Here it is shown how one of 13 crystals of space group R-3m can be found with a minimum direct gap within 0.200 eV of 2.411 eV. Each calculation is made with PBE+D3(BJ) in VASP and covers a single candidate.

The table below gives the formation energy for each candidate, as obtained in earlier calculations.

| candidate | formation energy (eV/atom) |
|---|---|
| ZrNCl | -1.949 |
| Bi2TeSe2 | -0.315 |
| LiInCl4 | -1.251 |
| HgPbI4 | -0.721 |
| CsNaF2 | -2.655 |
| MgCl2 | -1.999 |
| Cd2I3Cl | -0.928 |
| PbBi6Te10 | -0.249 |
| MgAl2Se2S2 | -1.131 |
| Sc2Te3 | -1.179 |
| Ta2Mo2O11 | -2.400 |
| Sb2S3 | -0.339 |
| Y2Te2S | -1.586 |

For crystals of space group R-3m, the formation energy and the minimum direct gap have mostly moved in opposite directions in earlier results: a higher formation energy went with a smaller minimum direct gap. The next candidate is chosen on this basis. A value of 2.642 eV is obtained for Ta2Mo2O11, the first candidate. The value is too high. The next candidate is therefore MgCl2, whose formation energy of -1.999 eV/atom is higher, and 5.587 eV is found for it. The result for MgCl2 has moved away from the target, against the rule of thumb. So formation energy is not all that counts, and the search is continued. A higher formation energy should bring the value down, so HgPbI4 is chosen, with -0.721 eV/atom. Its result is 1.572 eV. A straight line through the last two results puts the target at a formation energy of about -0.988 eV/atom. Of the remaining candidates, Cd2I3Cl comes nearest, with -0.928 eV/atom, and gives 1.900 eV. The next candidate is chosen with a straight line through the last two results, which meets the target at a formation energy of about -1.250 eV/atom. This is closest to LiInCl4 (-1.251 eV/atom), which gives 2.396 eV. With 2.396 eV, the result for LiInCl4 lies within the tolerance, so the search is finished.